Runs in CP2K with PBE are used to find the strain along [001] under uniaxial stress at which the density of WSi2 (I4/mmm) comes to 9.98 g/cm³, to within 0.01 g/cm³. Runs are possible only at -3.6, -2.4, -1.2 and 0 %.

Starting at 0 %, the value comes out at 9.75 g/cm³. So far the result is too low. It is known that stretching a crystal usually lowers its density. The search therefore moves to −2.4 %, which gives 9.90 g/cm³. Drawing a straight line through the last two results puts the target near −3.7 %. At −3.6 %, the nearest available, the value is 9.98 g/cm³. This lies close enough to the target of 9.98 g/cm³, and the search stops after three runs.